The volume per atom of VO2 (C2/m) is to be brought to 12.139 Å³, within 0.020 Å³, by choosing the biaxial strain in the (001) plane. The calculations use UPET with PET-OMat-S. Calculations can be done at -0.8, 0, +0.8 and +1.6 % and at no other setting.

At 0 %, the first run gives 12.014 Å³. It is known that stretching a crystal usually gives it more volume. With the current value too low, the search continues at +1.6 %, which yields 12.238 Å³.

A linear estimate from the last two runs puts the target at about +0.89 %. The nearest available setting, +0.8 %, gives 12.135 Å³. This agrees with 12.139 Å³ to within the tolerance, and the search is complete.

All runs described in this section are collected in the following table in the order they were carried out.

| strain (%) | volume per atom (Å³) |
|---|---|
| 0 | 12.014 |
| 1.6 | 12.238 |
| 0.8 | 12.135 |